We want to find the thickness of a film with (100) faces at which ZrAl3 (I4/mmm) has a density of states near the Fermi level of 0.426 states/eV per atom, give or take 0.010 states/eV per atom. To do so, we run calculations with PBEsol in GPAW. Only the following settings can be computed: 4, 6, 8 and 10 Å.

We begin at 6 Å, which gives 0.687 states/eV per atom. The value is above the target, but from one run we cannot yet tell which way the setting should change. A second run at 8 Å gives 0.519 states/eV per atom. Continuing in the same direction, to 10 Å, gives 0.432 states/eV per atom, since the previous step had not gone far enough. This result is within the tolerance, which brings the search to an end.

The table below lists every run described above, in the order in which it was carried out.

| thickness (Å) | DOS within 0.2 eV of the Fermi level (states/eV per atom) |
|---|---|
| 6 | 0.687 |
| 8 | 0.519 |
| 10 | 0.432 |